Search over biaxial strain in the (0001) plane for a target band gap of ZnCdHgS3 (P3m1)

Goal: the biaxial strain in the (0001) plane at which the band gap of ZnCdHgS3 (P3m1) reaches 0.392 eV, within 0.005 eV. Calculations use PBEsol in VASP. The available settings are -3.6, -2.4, -1.2 and 0 %. No others can be run.

At 0 %, the first calculation gives 0.446 eV. Run one was at an extreme setting. The value was above the target. Only one direction is left to search. -2.4 % was tried next. Result: 0.393 eV. This is close enough. The search is complete after two runs.